Finding the pressure that gives Na2YAuCl6 (Fm-3m) a chosen lattice parameter a

We seek the pressure at which Na2YAuCl6 (Fm-3m) has a lattice parameter a of 10.421 Å, to within 0.030 Å. The answer comes from PBE calculations run in VASP 6.6.1. The accessible settings are limited to 0, 2, 4 and 6 GPa.

The first setting tried is 0 GPa. It gives 10.637 Å.

Because pressure usually shortens the lattice parameters, the search can respond to a value that is too high in a definite way. It continues with 4 GPa. That run gives 10.261 Å.

The last two runs define a straight line that meets the target at roughly 2.3 GPa. The setting 2 GPa lies closest to this. It gives 10.423 Å.

With this value the target is reached within the tolerance. The search is complete.